This search goes through 12 crystals of space group Pm-3m to find one with a longitudinal speed of sound of 4.157 km/s, within 0.100 km/s. The longitudinal speed of sound is calculated with CHGNet 0.3.0 in the chgnet package, one candidate at a time.

Earlier calculations give the mean nearest-neighbour distance of each candidate, listed in the table below.

| candidate | mean nearest-neighbour distance (Å) |
|---|---|
| NdRh3B | 2.31 |
| Sr3BiN | 2.84 |
| CeRh3B | 2.30 |
| Se | 2.79 |
| Pb4TeSe3 | 3.15 |
| Ba3PbO | 3.01 |
| KNa3H4 | 2.50 |
| Sr3BiAs | 3.15 |
| Sr3PbO | 2.83 |
| Mg3CdO4 | 2.22 |
| Hf4CN3 | 2.28 |
| Sr3BiP | 3.12 |

What do earlier results for crystals of space group Pm-3m tell us? Mostly, a larger mean nearest-neighbour distance goes together with a lower longitudinal speed of sound, and we will let this guide the choice.

We begin with Sr3BiN. Its calculated longitudinal speed of sound is 2.757 km/s.

That falls short, so the next candidate is KNa3H4, with a smaller mean nearest-neighbour distance of 2.50 Å. Its result is 5.194 km/s.

The value lies above the target. A crystal with a larger mean nearest-neighbour distance is therefore next: Se, whose mean nearest-neighbour distance is 2.79 Å. It gives 4.202 km/s.

Here we have found the crystal we wanted, after three runs.